Here I looked for the pressure that gives MoP (WC type) a mean nearest-neighbour distance of 2.4321 Å, allowing a deviation of 0.0009 Å. All runs used PBEsol in VASP. One thing to be aware of is that the setting cannot be varied freely. Runs are possible at 0, 2, 4 and 6 GPa and at no other values.

At 0 GPa, the starting point, the result is 2.4390 Å. The current result is too high, and pressure usually brings the atoms closer together. Putting those two together, the next setting to try was 4 GPa. It gave 2.4264 Å. The last two points, joined by a straight line, hit the target at about 2.2 GPa. The nearest setting to that is 2 GPa, which comes out at 2.4326 Å. That is within the tolerance, so the search stops here.